**Finding a target maximum gap near the Fermi level among aluminium-doped crystals**

In this part I wanted to find out which of 13 aluminium-doped crystals has a maximum gap near the Fermi level of 4.726 eV, within 0.200 eV. I calculated the maximum gap near the Fermi level for one candidate at a time with PBEsol in the unnamed plane-wave code. The following table shows the distance to the site's neighbours of the candidates, as known from earlier calculations.

| candidate | crystal structure | defect | mean distance to neighbours (Å) |
|---|---|---|---|
| Ca4GeN4 | P2_1/c | Al-doped, cell of 36 atoms | 1.920 |
| CuIrGeS4 | Imma | Al-doped, cell of 28 atoms | 2.388 |
| GaN | wurtzite | Al-doped, cell of 48 atoms | 1.899 |
| CuSnF6 | P-1 | Al-doped, cell of 32 atoms | 1.848 |
| Si3Ge5Sn2 | C2 | Al-doped, cell of 30 atoms | 2.467 |
| InCuO2 | R-3m | Al-doped, cell of 28 atoms | 1.948 |
| Zn4BeTe2Se3 | Imm2 | Al-doped, cell of 30 atoms | 2.556 |
| CoF2 | P4_2/mnm | Al-doped, −1.6% biaxial strain in the (001) plane, cell of 24 atoms | 1.821 |
| MgPbTeSe | R3m | Al-doped, cell of 28 atoms | 2.906 |
| YGaO3 | Pnma | Al-doped, cell of 40 atoms | 1.931 |
| ZrHfGe2O8 | I-4 | Al-doped, cell of 24 atoms | 1.802 |
| MgS | P6_3mc | Al-doped, cell of 48 atoms | 2.305 |
| LuScSi2O7 | C2 | Al-doped, cell of 44 atoms | 1.756 |

My choice was guided by a trend in earlier results for aluminium-doped crystals: those with a larger distance to the site's neighbours mostly have a smaller maximum gap near the Fermi level. I started with Al-doped ZrHfGe2O8, which gave 3.992 eV. To bring the result up, I went to Al-doped LuScSi2O7, which has a smaller distance to the site's neighbours (1.756 Å). Its result was 4.632 eV. This crystal matches the target of 4.726 eV within the tolerance, which ended my search.